Among 10 films with (11-20) faces that contain arsenic, we search for one whose ionisation energy equals 5.427 eV to within 0.030 eV. Each candidate is calculated in turn with HSE06 in VASP 6.6.1. Before these calculations, the crystal structures had been relaxed with r2SCAN. The band gap of every candidate is already known from earlier calculations and is collected below.

```
candidate            crystal structure    film  band gap (eV)
Al3SbAs2(11-20)                   P3m1   4.1 Å          2.525
AlTlAsP(11-20)                    P3m1  12.3 Å          1.082
CuSiAsS(11-20)                     R3m   9.4 Å          1.008
Al2In3As3P2(11-20)                 R3m   6.2 Å          1.201
Al3BiSbAs(11-20)                  P3m1   6.4 Å          0.640
In2SbAs(11-20)                    P3m1   8.9 Å          1.518
B5Sb2AsP2(11-20)                   R3m   3.4 Å          2.023
Al3Ga2As5(11-20)                   R3m   4.0 Å          2.517
Al4GaSb2As3(11-20)                 R3m   6.2 Å          0.780
Ga2In3Sb2As3(11-20)                R3m   8.6 Å          1.420
```

The choice of candidates is guided by earlier results for films with (11-20) faces that contain arsenic, in which a larger band gap usually came with a higher ionisation energy.

For CuSiAsS(11-20), the first candidate, the calculated ionisation energy is 5.719 eV. Being above the target, this result leads us to Al3BiSbAs(11-20), which has a smaller band gap of 0.640 eV. The calculation returns 5.264 eV. A straight line through the last two results puts the target at a band gap of about 0.772 eV. Among the remaining candidates, Al4GaSb2As3(11-20) comes nearest, at 0.780 eV, and it gives 5.533 eV. After three runs, the search closes without finding the crystal it was looking for. Judging from the results and the guiding rule, that crystal should have a band gap somewhere between 0.640 eV and 0.780 eV, yet no remaining candidate lies in this interval. The nearest value obtained was 5.533 eV, for Al4GaSb2As3(11-20).